## Finding the share of P replaced by N at which AlGa4P5 (Imm2) reaches a chosen density

For AlGa4P5 (Imm2), the task is to find the share of P replaced by N at which the density comes to 3.982 g/cm³, give or take 0.090 g/cm³. The runs were done with PBE in Quantum ESPRESSO. Since the calculations can only be done at 0, 20, 60, 80 and 100 %, the question really comes down to which of these settings gets closest.

The first run, at 60 %, gives 4.598 g/cm³. This is above the target. With only one point it is not clear in which direction to move, so I tried 100 % next, which gives 5.408 g/cm³. Drawing a straight line through the last two results puts the target at roughly 30 %. The closest setting I could use is 20 %, and it gives 3.928 g/cm³. That is close enough to 3.982 g/cm³, so no further runs were needed.